At which biaxial strain in the (0001) plane does the density of AlBN2 (P3m1) reach 3.47 g/cm³, within 0.01 g/cm³? We answer this with PBEsol calculations in VASP. The available settings are -2.4, -1.6, -0.8 and 0 %. No other settings can be run.

First run: 0 %, giving 3.33 g/cm³.

The value so far is too low. Since stretching a crystal usually lowers its density, the next setting is -0.8 %. It gives 3.37 g/cm³.

A straight line through the last two runs reaches the target at about -2.80 %. The nearest available setting is -2.4 %. It gives 3.46 g/cm³.

This lies within the tolerance. The search stops here, after three runs.